### Finding a suitable Debye temperature among crystals that contain indium

I wanted to find out which of 11 crystals that contain indium had a Debye temperature of 549 K, within 20 K. The candidates were calculated one at a time with PET-OMat-S in UPET. The mean atomic mass of each candidate was already known and is listed in the following table.

| candidate | structure | mean atomic mass (u) |
|---|---|---|
| Ga3In2Sb4As | Cm | 100 |
| Al4In2P5N | Cm | 42 |
| In6SbAs5 | Cm | 99 |
| InAuTeSe | R3m | 130 |
| AlGa2In2P5 | R3m | 55 |
| GaIn4Sb3As2 | R3m | 104 |
| InBiN2 | R-3m | 88 |
| Al4InN5 | R-3m | 29 |
| Al5Ga2InAs6P2 | Pm | 56 |
| InBN2 | I-42d | 38 |
| AlGa4In3As8 | Pm | 78 |

Since earlier results for crystals that contain indium mostly paired a higher mean atomic mass with a lower Debye temperature, this was used to decide which candidate to try.

First, GaIn4Sb3As2 was calculated, giving a Debye temperature of 201 K. This was too low, so a crystal with a lower mean atomic mass was chosen next: AlGa2In2P5, whose mean atomic mass was 55 u. It gave 362 K. Because the result was too low, the search turned to a lower mean atomic mass. Al4InN5, with a mean atomic mass of 29 u, gave 853 K. The last two results, joined by a straight line, pointed to a mean atomic mass of about 45 u. The next candidate was therefore Al4In2P5N, with 42 u, and it gave 395 K. A straight line through the last two results put the target at a mean atomic mass of about 38 u. Of the remaining candidates, InBN2 came closest, with 38 u, and it gave 656 K. The search was stopped because no untried candidate had a mean atomic mass between 38 u and 42 u, which was the range where the results and the search rule placed the wanted crystal. The nearest value found was 656 K, for InBN2.